**Formation energy as the selection criterion among crystals of space group Imm2 that contain boron**

Among 11 crystals of space group Imm2 that contain boron, one with a formation energy of 0.28 eV/atom, within 0.03 eV/atom, was sought. Candidates were calculated one after another with PBE in GPAW. The volume per atom of each candidate was known from earlier calculations and is listed below.

| candidate | volume per atom (Å³) |
|---|---|
| InB2Sb3 | 23.0 |
| AlB2N3 | 7.4 |
| B3P2N | 9.7 |
| CrGa2B2 | 11.9 |
| Al2BAsP2 | 18.4 |
| Ga2MoB2 | 12.8 |
| B3PN2 | 7.8 |
| Ga2WB2 | 12.9 |
| B3AsN2 | 8.3 |
| Ga2BAs3 | 20.2 |
| In2BAsP2 | 21.5 |

Earlier data on crystals of space group Imm2 that contain boron linked a larger volume per atom with a higher formation energy in most cases. This relation, limited to crystals of space group Imm2 that contain boron, directed the search.

1. The first candidate was CrGa2B2, with a calculated formation energy of 0.23 eV/atom.
2. Below target, so the search moved to a larger volume per atom: Ga2MoB2 (12.8 Å³) gave 0.16 eV/atom.
3. The result for Ga2MoB2 moved away from the target, against the rule of thumb, so the volume per atom was not all that counted. The search continued. Since the value fell short of the target, Ga2WB2 was chosen for its larger volume per atom of 12.9 Å³. Its result was 0.28 eV/atom.

The match was found here, after three runs.